The aim here is to find the pressure at which the density of Hf3TiO8 (Pmmm) reaches 9.666 g/cm³, within 0.008 g/cm³. Calculations with r2SCAN in VASP provide the answer. Runs are available at 0, 1.5, 3 and 4.5 GPa and at no other settings.

The first run, at 1.5 GPa, gives 9.610 g/cm³. It is known that pressure raises the density. Since the value found so far is too low, the search shifts accordingly to 4.5 GPa, where the result is 9.710 g/cm³.

On a linear estimate, the target lies at about 3.2 GPa. The nearest setting that can be used is 3 GPa, and it gives 9.661 g/cm³. With that, the target of 9.666 g/cm³ is met within the tolerance, and three runs turned out to be enough.